# Searching crystals with the Heusler structure for a chosen minimum optical phonon frequency

The target is a minimum optical phonon frequency of 214 cm⁻¹, with a tolerance of 6 cm⁻¹. There are 13 crystals with the Heusler structure to choose from. We calculate them one at a time, with MACE-MPA-0 in MACE 0.3.16. Here is a table of the mean nearest-neighbour distance for all candidates. The values come from earlier calculations.

| candidate | mean nearest-neighbour distance (Å) |
|---|---|
| Be2CoNi | 2.25 |
| ScGa2Au | 2.87 |
| Lu2MgGa | 3.11 |
| Al2CoCu | 2.51 |
| Ni2AuSn | 2.68 |
| FeCo2Si | 2.43 |
| Ti2CdHg | 2.91 |
| VMn2Al | 2.51 |
| Li2MgPb | 2.97 |
| VRuGe2 | 2.64 |
| ScZn2Ni | 2.68 |
| InNi2Ge | 2.66 |
| RuWGe2 | 2.67 |

The mean nearest-neighbour distance is a good guide here. For crystals with the Heusler structure, earlier results show that a larger mean nearest-neighbour distance mostly means a lower minimum optical phonon frequency. We choose candidates with this in mind.

First we calculate VRuGe2. The result is 59 cm⁻¹. This result is too low. So we pick a crystal with a smaller mean nearest-neighbour distance. We choose Be2CoNi, whose mean nearest-neighbour distance is 2.25 Å. It gives 226 cm⁻¹. The target is lower than this. We move to a crystal with a larger mean nearest-neighbour distance. That is FeCo2Si, at 2.43 Å. The result is 210 cm⁻¹. This crystal is the one we wanted. The search ends after three runs.